**Crystals with the rock-salt structure: identification of a crystal with a specified effective hole mass**

Target: an effective hole mass of 1.1 mₑ within 0.1 mₑ, among 8 crystals with the rock-salt structure. Each candidate was calculated individually with SCAN using GPAW 26.7.0. For each candidate, the minimum direct gap is available from earlier calculations and is given in the following table.

| candidate | minimum direct gap (eV) |
|---|---|
| NaBr | 5.0 |
| MgSe | 3.4 |
| KBr | 5.1 |
| KCl | 5.9 |
| PbSe | 0.5 |
| CaS | 3.7 |
| KI | 4.6 |
| PbS | 0.6 |

For crystals with the rock-salt structure, earlier results indicate that the effective hole mass tends to be larger when the minimum direct gap is larger. This was used to select the next candidate.

1. First, CaS was calculated. The result is 0.5 mₑ.
2. The result is too low. The next candidate, KCl, has a larger minimum direct gap (5.9 eV) and gives 1.7 mₑ.
3. The value lies above the target. KI, whose minimum direct gap is smaller at 4.6 eV, was calculated next and gives 1.1 mₑ.

The result matches the target of 1.1 mₑ within the tolerance, so this is the crystal sought.